# Mean nearest-neighbour distance of Al5As4P (R3m) as a function of biaxial strain in the (0001) plane

Calculations with PBEsol in VASP 6.6.1 are used to find the biaxial strain in the (0001) plane at which the mean nearest-neighbour distance of Al5As4P (R3m) comes to 2.422 Å, allowing a deviation of 0.001 Å. The available settings are restricted to -1, -0.5, 0, +0.5 and +1 %, and no intermediate values can be computed.

The initial run is made at -1 %. It gives 2.418 Å. At this stage the result is too low. It is known that stretching a crystal usually moves its atoms apart, and the search therefore moves to -0.5 %, where the value is 2.424 Å. Between the adjacent settings -1 % and -0.5 % the result passes the target of 2.422 Å, yet neither falls within the tolerance. Interpolating linearly gives about -0.67 % as the point where the target would be reached. Of the two, -0.5 % comes closest, at 2.424 Å.